A mean nearest-neighbour distance of 2.113 Å, within 0.002 Å, is targeted for W2C (Pbcn) by varying the biaxial strain in the (001) plane. All runs were made in MACE 0.3.16 with MACE-MPA-0. Only a fixed set of settings can be used for the runs, namely -2.4, -1.6, -0.8 and 0 %.

The initial run was done at 0 % and yields 2.119 Å.
The value so far is too high. Since stretching a crystal usually moves its atoms apart, the next run uses -0.8 %, which gives 2.109 Å.
The closest result is 2.109 Å, obtained with -0.8 %, and it is still outside the tolerance. The target of 2.113 Å lies between the results for -0.8 % and 0 %, which are neighbouring settings, so no further setting can be tried. Linear interpolation gives about -0.48 % as the point where the target would be reached.